For Ti2WGe6 (C222), we searched for the share of Ge replaced by Si that brings the volume per atom to 13.7 Å³, allowing a deviation of 0.1 Å³, using r2SCAN as implemented in VASP 6.6.1. Runs are available at 0, 33.3, 50, 83.3 and 100 % and at no other settings.

Beginning at 83.3 %, we find 14.0 Å³. This is too high, and a single run does not tell us which way to go, so we made a second run at 100 %. It gives 13.7 Å³. This is close enough to 13.7 Å³ to satisfy the tolerance, and the search stops at this point.